Which of 11 crystals that contain tin comes to an effective electron mass of 0.180 mₑ, within 0.010 mₑ, is found by calculating the candidates one after another with PBE in the unnamed code. The table below gives the band gap for each candidate, taken from earlier calculations.

```
candidate           band gap (eV)
ZrSn3S8 (R-3m)              0.649
SrSn2PbO6 (Fm-3m)           1.056
ZrSnPb2O6 (P4/mmm)          2.244
BaSrHfSnO6 (Pmmm)           3.197
SiGe4SnN8 (R3m)             1.397
Mg2HfSnO6 (R3)              3.683
Ge3SnTe2S2 (Pm)             0.646
Hf3SnO8 (Immm)              2.595
CdSi2SnO7 (C2)              2.638
NaInSnO4 (Pmc2_1)           1.521
Cs2SnCl6 (Fm-3m)            2.654
```

Previous results for crystals that contain tin point to a pattern. Those with a larger band gap tend to have a larger effective electron mass, and this pattern steers the search.

Starting with CdSi2SnO7, we find an effective electron mass of 0.358 mₑ. The last result lies above the target, which calls for a smaller band gap. The candidate SiGe4SnN8, at 1.397 eV, yields 0.237 mₑ. A straight line through the last two results puts the target at a band gap of about 0.812 eV. Of the candidates left, ZrSn3S8 comes nearest (0.649 eV), and it gives 0.478 mₑ. The result for ZrSn3S8 moved away from the target, against the rule of thumb, so the band gap is not all that counts. The search goes on. To bring the value down toward the target, we take Ge3SnTe2S2, with a smaller band gap of 0.646 eV. Its result is 0.185 mₑ. That result lies within the tolerance, which makes this crystal the one being sought. The search ends after four runs.